A band gap of 1.004 eV, with a tolerance of 0.200 eV, is to be found among 9 films with (11-20) faces. Each candidate is calculated separately with r2SCAN+D3(BJ)-ATM in the unnamed code.

For each candidate, mean nearest-neighbour distance is already known from earlier calculations and is listed here:

| candidate | crystal structure | film | mean nearest-neighbour distance (Å) |
|---|---|---|---|
| Ti2CN(11-20) | R-3m | 6.0 Å | 2.00 |
| KCaCO3F(11-20) | P-6m2 | 5.2 Å | 1.77 |
| RbSbF6(11-20) | R-3 | 15.5 Å | 2.02 |
| Bi(11-20) | R-3m | 13.8 Å | 3.02 |
| AlGaInP3(11-20) | P3m1 | 5.9 Å | 2.36 |
| Ga2BSbAs2(11-20) | P3m1 | 3.9 Å | 2.23 |
| ThLuAl6(11-20) | P-6m2 | 15.7 Å | 2.79 |
| MgZnO2(11-20) | R-3m | 4.5 Å | 2.04 |
| Sc6TeO12(11-20) | R-3 | 9.2 Å | 1.96 |

Since earlier results for films with (11-20) faces show that a smaller band gap is mostly found together with a larger mean nearest-neighbour distance, the candidates were chosen accordingly. For Ga2BSbAs2(11-20), taken as the first candidate, 1.526 eV is obtained. This is too high, so a crystal with a larger mean nearest-neighbour distance is taken next: AlGaInP3(11-20), with a mean nearest-neighbour distance of 2.36 Å. It gives 0.893 eV. This crystal is thus the one that was sought, found after two runs.